The search looks among 10 crystals that contain tantalum for one with a formation energy of -0.2988 eV/atom, within 0.0300 eV/atom. Candidates are calculated one by one with r2SCAN in VASP.

The following values of mean nearest-neighbour distance come from earlier calculations on the candidates.

```json
[
  {"candidate": "TaC (WC type)", "mean nearest-neighbour distance (Å)": 2.2700},
  {"candidate": "Ta2Nb2N5 (Cm)", "mean nearest-neighbour distance (Å)": 2.1080},
  {"candidate": "Ti3TaNb2C6 (P2/m)", "mean nearest-neighbour distance (Å)": 2.1784},
  {"candidate": "Ta3Si5 (P4/mmm)", "mean nearest-neighbour distance (Å)": 2.7203},
  {"candidate": "Ta3Nb3C5N (Pm)", "mean nearest-neighbour distance (Å)": 2.1360},
  {"candidate": "HfTaNb2C4 (Cmmm)", "mean nearest-neighbour distance (Å)": 2.2430},
  {"candidate": "Ta3VSe10 (Amm2)", "mean nearest-neighbour distance (Å)": 2.3608},
  {"candidate": "Ta4NbMo (C2/m)", "mean nearest-neighbour distance (Å)": 2.7847},
  {"candidate": "TaNiSi2 (Pmn2_1)", "mean nearest-neighbour distance (Å)": 2.4147},
  {"candidate": "TaNbVC3 (P-3m1)", "mean nearest-neighbour distance (Å)": 2.1754}
]
```

For crystals that contain tantalum, earlier results link the mean nearest-neighbour distance to the formation energy: where the mean nearest-neighbour distance is larger, the formation energy is mostly higher. The choice of candidates follows this.

1. First, Ti3TaNb2C6 is calculated: -0.9228 eV/atom.
2. Since the value is below the target, TaNiSi2 is chosen for its larger mean nearest-neighbour distance of 2.4147 Å. Its result is -0.3073 eV/atom.

The search ends with this crystal, which meets the target of -0.2988 eV/atom after two runs.